To find a crystal among 8 films with (11-20) faces with an ionisation energy of 4.791 eV to within 0.040 eV, sequential PBE calculations were carried out in GPAW.

For each candidate, the band gap had been obtained in earlier calculations. These values are shown below.

```
candidate        crystal structure             film  band gap (eV)
MgZnO2(11-20)                 R-3m            7.6 Å           0.86
Al2CO(11-20)                 P-6m2            6.9 Å           2.30
ZnCdTeSe(11-20)               P3m1            6.5 Å           1.77
Si2GeSn(11-20)                 R3m  8.2 Å, H-capped           1.13
Cs2O(11-20)                   R-3m            4.2 Å           0.75
TlBiSe2(11-20)                R-3m            4.3 Å           1.61
Zn2CdTe3(11-20)               P3m1            6.7 Å           1.63
Al3AsP2(11-20)                P3m1            9.9 Å           0.94
```

The selection relied on a trend observed earlier for films with (11-20) faces: where the band gap was larger, the ionisation energy was mostly higher as well.

The search started with Si2GeSn(11-20) and obtained 4.609 eV.

As the result was too low, Zn2CdTe3(11-20) followed, with a larger band gap of 1.63 eV. It gave 5.290 eV.

Since the value exceeded the target, the next candidate was chosen with a smaller band gap. The calculation for TlBiSe2(11-20) (1.61 eV) yielded 4.915 eV.

The search terminated after three runs without identifying the wanted crystal. Its band gap was constrained by the results and the guiding rule to lie between 1.13 eV and 1.61 eV, yet the untried candidates all lay outside this range. The result closest to it was 4.915 eV, obtained for TlBiSe2(11-20).